**Finding the strain along [010] under uniaxial stress that gives TaMo6 (Fmmm) a specified mean nearest-neighbour distance**

The task is to find the strain along [010] under uniaxial stress at which the mean nearest-neighbour distance of TaMo6 (Fmmm) reaches 2.718 Å, within 0.001 Å. This is answered by calculations with PBE in VASP. Calculations can be carried out only at the following settings: 0, +1, +2 and +3 %.

At 0 %, the first calculation yields 2.730 Å. The first run, at the extreme setting, gave a value that was too high, which leaves only one direction open. The run at +1 % comes next and yields 2.725 Å.

A straight line through the last two runs reaches the target at about +2.4 %. The nearest available setting is +2 %, which gives 2.718 Å. This lies within the tolerance of the target value, and no further runs are needed.